The question was which biaxial strain in the (001) plane brings the minimum direct gap of ZrHf4Pb5O15 (Cmm2) to 2.384 eV, give or take 0.002 eV. I answered it with PBE runs in VASP. Keep in mind that the settings are limited to -1, 0, +1 and +2 %.

I began with a run at +2 %. It came out at 2.381 eV. Since the first setting sits at the edge of the range and fell short, only one direction is open. I ran +1 % next. The result is 2.389 eV. Between +1 % and +2 % there is no other setting. The target of 2.384 eV is between their results, yet neither is within the tolerance. So I stop here. The closest is +2 %, at 2.381 eV. Interpolating gives about +1.6 %.